**Tuning the minimum direct gap of Zn2GeSnO6 (R3) through the pressure**

In this exercise we ask at which pressure the minimum direct gap of Zn2GeSnO6 (R3) reaches 1.854 eV, within 0.020 eV. We answer the question with PBE calculations in VASP 6.6.1. For this task, the runs have been set up at 0, 4, 8, 12 and 16 GPa and at no other settings.

Our first run is at 12 GPa, and it comes out at 2.090 eV.

Because the result is too high and a single run says nothing about the direction, we add a run at 4 GPa. The result is 1.843 eV. This meets the target of 1.854 eV within the tolerance, and the search is complete.